Which of 11 crystals that contain chlorine has a band gap of 5.3 eV, within 0.2 eV? The band gap is calculated with PBEsol+D3 in PySCF 2.15.1, one candidate at a time. Geometries come from a prior relaxation with PBEsol.

Already known for all candidates is the mean atomic mass:

\begin{tabular}{lr}
\hline
candidate & mean atomic mass (u) \\
\hline
CsRb3Cl4 (Pm-3m) & 66 \\
CuCl (rock salt) & 49 \\
CuCl (zinc blende) & 49 \\
CsRbCl2 (P4/mmm) & 72 \\
Cs3RbCl4 (Pm-3m) & 78 \\
RbCl (rock salt) & 60 \\
CsCl (rock salt) & 84 \\
CuCl (wurtzite) & 49 \\
BaCl2 (fluorite) & 69 \\
K3Br2Cl (P3m1) & 52 \\
K3Br2Cl (P-6m2) & 52 \\
\hline
\end{tabular}

Earlier results for crystals that contain chlorine show that a higher mean atomic mass mostly goes with a larger band gap. This guides the choice among the candidates. For RbCl, the first candidate, the band gap is 4.8 eV. Too low. Next is CsRb3Cl4, whose mean atomic mass is higher at 66 u, giving 4.6 eV. The result for CsRb3Cl4 moved away from the target, against the rule of thumb, so mean atomic mass is not all that counts. The search goes on. Since the value is too low, the search moves to a higher mean atomic mass: BaCl2 (69 u), giving 5.4 eV. The target of 5.3 eV is met by BaCl2, with 5.4 eV, after three runs.